Among 13 crystals of three elements, we searched for one with a minimum direct gap of 0.660 eV, within 0.060 eV, calculating the minimum direct gap with r2SCAN+D3(BJ) in GPAW 26.7.0 for one candidate at a time.

Each candidate is listed below together with its known mean atomic mass.

| candidate | structure | mean atomic mass (u) |
|---|---|---|
| Cd2TeSe | P3m1 | 107.8 |
| GeSn2Se6 | P-31m | 87.1 |
| ZrPt3S8 | P-3m1 | 77.7 |
| CsNaS | P4/nmm | 62.7 |
| Ga2TeSe | Cm | 86.5 |
| SnPbBr6 | P312 | 100.7 |
| CaPbO2 | P-6m2 | 69.8 |
| Bi2TeS2 | I4_1md | 121.9 |
| NbS2Cl2 | C2/m | 45.6 |
| LaAlTe3 | P3m1 | 109.7 |
| BiSbTe3 | P2/m | 142.7 |
| Ga4TeSe3 | P2/m | 80.4 |
| W2TeSe3 | P3m1 | 122.0 |

Candidates were chosen according to earlier findings for crystals of three elements, in which a higher mean atomic mass mostly accompanied a smaller minimum direct gap.

1. The calculation for NbS2Cl2, the first candidate, yielded 1.672 eV.
2. This result was too high, so a crystal with a higher mean atomic mass was taken next: Ga4TeSe3, with 80.4 u, gave 1.109 eV.
3. A linear estimate based on the last two results gave a mean atomic mass of about 108.2 u. The candidate Cd2TeSe, with 107.8 u, was closest and resulted in 0.694 eV.

The search among crystals ended here, as this candidate matched the target within the tolerance.